**Screening the minimum direct gap of crystals that contain aluminium**

To find a crystal with a minimum direct gap of 0.615 eV within 0.100 eV among 9 crystals that contain aluminium, candidates are calculated one after another with rSCAN in VASP. The crystal structures had been relaxed beforehand with PBEsol. For all candidates, the mean atomic mass is available beforehand:

| candidate | mean atomic mass (u) |
|---|---|
| AlIn3As2P2 (Cm) | 72.90 |
| Al2Ga5InSb8 (Cm) | 93.22 |
| Al2GaAsP2 (P3m1) | 43.43 |
| AlIn2SbAs2 (Imm2) | 88.04 |
| ScAlIn2O6 (P-6m2) | 39.76 |
| AlBiO3 (R3c) | 56.79 |
| LaYAl2O6 (Fm-3m) | 37.78 |
| Sc2AlGaO6 (P-6m2) | 28.26 |
| ScAlBi2O6 (P-6m2) | 58.59 |

The choice is guided by earlier results for crystals that contain aluminium: in these, a higher mean atomic mass mostly comes with a smaller minimum direct gap.

Al2Ga5InSb8 comes first and gives 0.258 eV. Since the result falls short of the target, the next choice is AlIn2SbAs2, whose mean atomic mass of 88.04 u is lower. It yields 0.408 eV. This is too low, so a crystal with a lower mean atomic mass is next: AlIn3As2P2, with 72.90 u. It gives 1.064 eV. At this point the search is closed without a result. Its guiding rule and the values obtained so far require mean atomic mass between 72.90 u and 88.04 u. The untried candidates all lie outside this window. The nearest computed value was AlIn2SbAs2's, at 0.408 eV.